We look for a crystal with a Young's modulus of 73.9 GPa, give or take 4.0 GPa, among 13 crystals that contain indium. Each candidate is calculated in turn with PET-OMAD-S in UPET.

The candidates and their formation energy, as known from earlier calculations, are these:

```
candidate    structure  formation energy (eV/atom)
In8SbAs4P3         R3m                      -0.166
GaIn4BSb6           Cm                       0.092
ScAl2In3N6        P3m1                      -0.704
AlGa4InN6         P3m1                      -0.611
In2PBr          Pmn2_1                      -0.237
GaIn3SbN3           Pm                       0.157
InP          NiAs type                       0.042
Al2In3SbN4          Cm                      -0.234
GaIn3AsN3         Amm2                      -0.016
GaIn3As2P2         R3m                      -0.207
AlIn3P4          P-43m                      -0.287
InCu3       Cu3Au type                       0.021
Ga3In2As4P         R3m                      -0.254
```

In crystals that contain indium, as earlier results show, the Young's modulus mostly decreases as the formation energy becomes higher. This served as our guide in the search.

First we calculate InCu3 and obtain 105.8 GPa. To bring the value down, we take GaIn3SbN3, which has a higher formation energy (0.157 eV/atom). This gives 72.0 GPa. GaIn3SbN3 gives 72.0 GPa and meets the target after two runs.